# Finding a crystal with a given volume per atom among crystals that contain zinc

The question here is which of 14 crystals that contain zinc has a volume per atom of 25.54 Å³, to within 0.50 Å³. We calculate the volume per atom for one candidate at a time with PBE in VASP.

For every candidate, the mean atomic mass is known in advance and is listed below.

```
candidate     structure  mean atomic mass (u)
MgZn2Cd2O5         C2/m                    46
ZnHg4S5           I-4m2                   103
Sr2ZnWS6          Fm-3m                    62
CsZnFe12          Fm-3c                    62
Sc6Zn8Al8Ni7      Fm-3m                    49
Ti4ZnSnC2         P-6m2                    50
Hf6Zn16Co7        Fm-3m                    87
MgZn2Cd3O6         P3m1                    49
NdZnFe3Ni2     P6_3/mmc                    71
ZnAg2SnS4         I-42m                    66
ZnCd2TeSeS         Pmm2                    88
LiZnPd2         Heusler                    71
Pr3Zn2Fe6         Im-3m                    81
Zn3HgS4            P3m1                    66
```

Previous results for crystals that contain zinc point to a trend: a higher mean atomic mass mostly comes with a larger volume per atom. The search follows this trend.

For Ti4ZnSnC2, the first candidate, the calculated volume per atom is 14.50 Å³.

Since the value is too low, a crystal with a higher mean atomic mass comes next. That is Hf6Zn16Co7, at 87 u, and it yields 14.62 Å³.

Too low, then, so we look for a higher mean atomic mass and pick ZnHg4S5 (103 u). The result is 25.51 Å³.

The result meets the target of 25.54 Å³, so this is the crystal we wanted.